Calculations in MACE with MACE-MPA-0+D3(BJ) are used here. They should find the thickness of a film with (11-20) faces at which MgZnTe2 (R3m) reaches a mean nearest-neighbour distance of 2.633 Å, within 0.001 Å. Only a limited set of settings is available. It consists of 4.4, 6.6, 8.8 and 11 Å.

Run one is at 11 Å. It yields 2.663 Å. Because the first run sat at the end of the range and came out too high, only one side can be searched. 6.6 Å is tried next. It yields 2.657 Å. Still short of the target. Going further, to 4.4 Å, gives 2.633 Å. Close enough. The target of 2.633 Å is reached, and the search ends after three runs.